This search targets a formation energy of −1.40 eV/atom (within 0.01 eV/atom) for CsPbBr3 (cubic perovskite) by varying the share of Br replaced by Cl. All runs use PBE in Quantum ESPRESSO. The settings available to me were 0, 33.3, 66.7 and 100 %, and I have no results in between.

I begin at 66.7 %, where I find −1.52 eV/atom. The value so far falls short of the target. To find the right direction, I make a second run at 33.3 % and find −1.46 eV/atom. I continue in the same direction to 0 %, as the previous step was too short. It gives −1.40 eV/atom. This is close enough to −1.40 eV/atom to meet the tolerance, and I stopped there.